Work function among films with (110) faces

Which of 14 films with (110) faces has a work function of 5.2 eV, within 0.1 eV? Candidates are calculated one after another with PBEsol in VASP.

Below, the mean nearest-neighbour distance of each candidate is given as found in earlier calculations.

```
candidate,crystal structure,film,mean nearest-neighbour distance (Å)
CoNiPt(110),I4mm,7.4 Å,2.407
ZnGaNi2(110),P4/mmm,6.1 Å,2.419
TaNbC2(110),P4/mmm,4.5 Å,2.131
AlNi(110),CsCl type,14.2 Å,2.451
TaAlCo2(110),P4/mmm,3.9 Å,2.454
Fe3Ni2(110),C2/m,11.3 Å,2.387
VPtSi(110),half-Heusler,8.2 Å,2.440
NiPtSi(110),half-Heusler,5.8 Å,2.332
MnPtSb(110),half-Heusler,8.7 Å,2.591
ZnCuO2(110),Pmma,3.9 Å,1.927
AlRu(110),CsCl type,6.3 Å,2.556
LaScAg2(110),–,"10 Å, La at the surface",2.911
Cs(110),fcc,13.4 Å,5.364
Fe2PdPt(110),Pmmm,4.3 Å,2.503
```

Among films with (110) faces, a larger mean nearest-neighbour distance has mostly gone with a smaller work function in earlier results, and the search uses this to choose. For AlRu(110), the first candidate, the calculation gives 4.8 eV. The value is below the target. A candidate with a smaller mean nearest-neighbour distance, TaNbC2(110) at 2.131 Å, gives 3.4 eV. TaNbC2(110) does not follow the rule of thumb: its result lies further from the target. The mean nearest-neighbour distance is only part of the picture. Since the result falls short of the target, ZnCuO2(110) follows, its mean nearest-neighbour distance being smaller at 1.927 Å. The result is 5.2 eV. This crystal matches the target of 5.2 eV and is the one that was looked for. The search ends after three runs.